### SrGe2PbO6 (Fm-3m): search over strain along [111] under uniaxial stress for a target uniaxial stress

The question was at which strain along [111] under uniaxial stress the uniaxial stress of SrGe2PbO6 (Fm-3m) came to −5.68 GPa, within 0.60 GPa. This was answered by HSE06 calculations in VASP. Runs were possible only at -1.5, -0.75, +0.75 and +1.5 %.

The first run, at −0.75 %, gave −2.87 GPa. Result too high. Because more stretching needs more tensile stress, the search moved to −1.5 %, which returned −5.82 GPa. The result lay within the tolerance, so the search stopped there. For exactly −5.68 GPa, interpolation between the runs gave a setting of about −1.464 %.